### A crystal among crystals of space group Cmmm that contain platinum with the target formation energy

The question was which of these 9 crystals of space group Cmmm that contain platinum reaches a formation energy of -0.94 eV/atom, give or take 0.03 eV/atom. I worked through them one by one with PBEsol in the unnamed code. Here is the volume per atom for each candidate, taken from earlier calculations:

```
candidate,volume per atom (Å³)
Ni3PtSi8,13.8
Y2AlGaPt8,17.3
LaPd2Pt3,18.2
Al14NiPt,15.2
FeCoPt2,13.2
Al3PtRu2,13.4
Fe7Pt,11.9
Mn3Co2PtGe6,14.6
Al3Pt5,14.4
```

From what we already know about crystals of space group Cmmm that contain platinum, a lower formation energy usually comes with a larger volume per atom. That guided the next pick.

First up was Al3PtRu2, at -0.86 eV/atom. Too high. Next I took Ni3PtSi8, whose volume per atom is larger (13.8 Å³), and got -0.44 eV/atom. Ni3PtSi8 went the wrong way, contrary to what I expected from its volume per atom. So volume per atom is only part of the picture, and I continued. Since the result exceeds the target, Y2AlGaPt8 is chosen next for its larger volume per atom of 17.3 Å³. Its value is -0.92 eV/atom. So this is the crystal I was looking for, and I stopped after three runs.